This search looks for the share of Cd replaced by Hg that gives CdO (rock salt) a density of states near the Fermi level of 0.18 states/eV per atom, with a tolerance of 0.01 states/eV per atom. All runs use r2SCAN in VASP. The available settings are limited to 25, 50, 75 and 100 %.

The search starts at 100 %, which gives 0.37 states/eV per atom.

The starting setting lay at the limit of the range, and its value exceeded the target. All remaining candidates lay on one side of it. 50 % was tried next and gave 0.18 states/eV per atom. The value is close enough to the target, so no further run is needed. The search took two runs.